The aim was a density of states near the Fermi level of 0.664 states/eV per atom for V3As (Pm-3n), within 0.005 states/eV per atom, by adjusting the share of V replaced by Nb. All runs were PBEsol calculations in GPAW. Bear in mind that the only settings available for runs are 33.3, 50, 83.3 and 100 %.

I started at 100 %, which gave 0.560 states/eV per atom.
The first run used a setting at one end of the range, and its result was too low. That leaves only the settings on one side, so I tried 83.3 % next, which gave 0.604 states/eV per atom.
Fitting a straight line to the last two runs points to about 61 %. The run at 50 %, as close to that as the settings allow, gave 0.667 states/eV per atom.
That falls within the tolerance, so no further runs were needed.